The band gap of Al2O3 (R-3c) should come to 5.823 eV, within 0.030 eV. Runs with PBEsol in CP2K 2026.2 search for the biaxial strain in the (0001) plane that gives it. Structures come from an earlier relaxation with PBE. Settings are limited to -1.5, -0.75, 0, +0.75 and +1.5 %.

Starting at +0.75 % gives 5.484 eV.

Too low. One run gives no direction, so the second is at 0 %, giving 5.705 eV.

The linear estimate from the last two runs is about −0.40 %, so the next run is at −0.75 %, the nearest setting: 5.840 eV.

That is close enough to the target of 5.823 eV, and the search stops after three runs.